## Matching a target elastic constant C11 across crystals of space group R-3m

We search 13 crystals of space group R-3m for one with an elastic constant C11 of 252.4 GPa, within 7.0 GPa, and calculate each candidate in turn with LDA in GPAW 26.7.0. Earlier calculations give the mean nearest-neighbour distance for every candidate, as the following table shows.

| candidate | mean nearest-neighbour distance (Å) |
|---|---|
| NaYS2 | 2.73 |
| LiAlSe2 | 2.58 |
| CuScO2 | 1.87 |
| Si3C | 1.90 |
| LiAlTe2 | 2.81 |
| Ba2PI | 3.26 |
| LiAlS2 | 2.44 |
| RbScSe2 | 2.84 |
| KYO2 | 2.38 |
| RbYS2 | 2.84 |
| KScO2 | 2.25 |
| InCuO2 | 1.90 |
| SiGe | 2.38 |

For crystals of space group R-3m, earlier results link a larger mean nearest-neighbour distance to a lower elastic constant C11 in most cases, and we pick candidates accordingly.

1. We begin with SiGe and obtain an elastic constant C11 of 171.4 GPa.
2. The result is too low. Next comes Si3C, whose mean nearest-neighbour distance is smaller at 1.90 Å, and it yields 253.7 GPa.

This is the crystal we look for, and no further candidates are needed.